Among 16 crystals of three elements, one with a density of 2.63 g/cm³ is sought. The tolerance is 0.20 g/cm³. Calculations use PBE in VASP and cover one candidate per run. The following table gives each candidate with its mean atomic mass, known beforehand.

| candidate | structure | mean atomic mass (u) |
|---|---|---|
| Zr2NbN3 | P-4m2 | 52.9 |
| Al4RuGe | P6/mmm | 46.9 |
| YSb3As4 | Pm-3m | 94.2 |
| SrAlO | P4/mmm | 43.5 |
| TaHO2 | P-6m2 | 53.5 |
| SnBiF3 | cubic perovskite | 76.9 |
| Ga4PN3 | Amm2 | 44.0 |
| Sc3BN2 | P6mm | 28.9 |
| Cs2BN2 | P4/mmm | 60.9 |
| Si2BO3 | P4mm | 19.2 |
| Ga2SnO2 | Immm | 58.0 |
| Zn4BeO | P3m1 | 47.8 |
| Mg2CdS3 | P-3m1 | 42.9 |
| Ga4AsN3 | P3m1 | 49.5 |
| Mg2CdTe3 | P6_3mc | 90.6 |
| Cd2SnO3 | P4mm | 65.3 |

Earlier results for crystals of three elements show a trend. Those with a higher mean atomic mass mostly have a higher density. This guides the choice of candidates. Run 1: Cd2SnO3. Result: 7.15 g/cm³. Too high. The next pick is Si2BO3, whose mean atomic mass is lower, at 19.2 u. It gives 2.68 g/cm³. This is the crystal looked for. The search concludes.